Calculations with PBEsol in GPAW 26.7.0 were used to find at which biaxial strain in the (001) plane the maximum zone-centre phonon frequency without LO shift of AlGa2As3 (Imm2) came to 330.7 cm⁻¹, within 1.0 cm⁻¹. The calculations could be set up only at the following settings: 0, +1.5, +3 and +4.5 %.

The first calculation was done at 0 % and gave 355.8 cm⁻¹. Starting from an extreme setting gave a value that was too high. With every remaining setting on one side, +1.5 % was tried next, and the result was 346.3 cm⁻¹. The straight line through the two latest points met the target at about +4.0 %. At +4.5 %, the nearest available setting, the result was 330.5 cm⁻¹. Since this lay within the tolerance, the search was complete.